### Setting the density of VW3MoC4N (Cm) by strain along [100] under uniaxial stress

The aim is the strain along [100] under uniaxial stress at which the density of VW3MoC4N (Cm) comes to 12.51 g/cm³, within 0.01 g/cm³. The runs use PBEsol in VASP 6.6.1. Only the settings 0, +0.75, +1.5 and +2.25 % can be computed.

A first calculation at 0 % returns 12.68 g/cm³. The current value is too high, and stretching a crystal usually lowers its density. This points to +1.5 % as the next setting. It gives 12.56 g/cm³. A straight line through the last two runs reaches the target at about +2.13 %. The nearest available setting, +2.25 %, gives 12.51 g/cm³. At +2.25 %, the value of 12.51 g/cm³ meets the target of 12.51 g/cm³. The search took three runs.